Working out the strain along [0001] under uniaxial stress needed for a given density in Sb (R-3m)

The question was at which strain along [0001] under uniaxial stress the density of Sb (R-3m) would reach 6.36 g/cm³, within 0.01 g/cm³, and we answered it with PBE calculations in GPAW 26.7.0. Only the settings -2.4, -1.2, 0, +1.2 and +2.4 % are admissible for the calculations.

The first run, at 0 %, gave 6.41 g/cm³.

Since stretching a crystal usually lowers its density, and our value was too high, we went to +2.4 % next. It came out at 6.32 g/cm³.

Joining the last two results with a straight line pointed to about +1.3 % for the target. The run at +1.2 %, the nearest available setting, gave 6.36 g/cm³.

That was within the tolerance, so we stopped there.